**Adjusting biaxial strain in the (0001) plane to reach a target density in Ga4SbAs3 (R3m)**

We want the biaxial strain in the (0001) plane at which Ga4SbAs3 (R3m) has a density of 5.13 g/cm³, to within 0.01 g/cm³. The runs below use GFN1-xTB in tblite. For this question, the choice is limited to -2.4, -1.6, -0.8 and 0 %, since those are the only settings at which runs are possible.

The first run, at −2.4 %, gives 5.30 g/cm³. The current value is too high, and stretching a crystal usually lowers its density. This points to −0.8 % as the next setting. The run gives 5.19 g/cm³. A straight line through the last two runs reaches the target at about +0.07 %. The nearest available setting is 0 %, which gives 5.13 g/cm³. This is acceptably close to the target of 5.13 g/cm³, so the search is complete.